At which strain along [001] under uniaxial stress does the volume per atom of Rb2AgPdF6 (I4/mmm) reach 16.09 Å³, within 0.01 Å³? I ran PET-MAD-S 1.6 calculations in UPET to find out. The runs are limited to the following settings: -3, -2, -1 and 0 %.

Run 1 at 0 % comes out at 16.25 Å³.

The value so far is too high. Since stretching a crystal usually gives it more volume, the next run goes to -1 %, which gives 16.18 Å³.

A linear estimate gives about -2.3 %. The closest available setting is -2 %, with 16.11 Å³.

That moved toward the target but fell short. The next run, at -3 %, gives 16.04 Å³.

Between -3 % and -2 % there is no other setting, and the target of 16.09 Å³ sits between their results. Neither is within the tolerance. The nearer one is -2 %, giving 16.11 Å³. Drawing a straight line between the two gives about -2.3 % for the target.

For reference, these are all the runs from this search, in the order they were carried out.

```json
[
  {"strain (%)": 0, "volume per atom (Å³)": 16.25},
  {"strain (%)": -1, "volume per atom (Å³)": 16.18},
  {"strain (%)": -2, "volume per atom (Å³)": 16.11},
  {"strain (%)": -3, "volume per atom (Å³)": 16.04}
]
```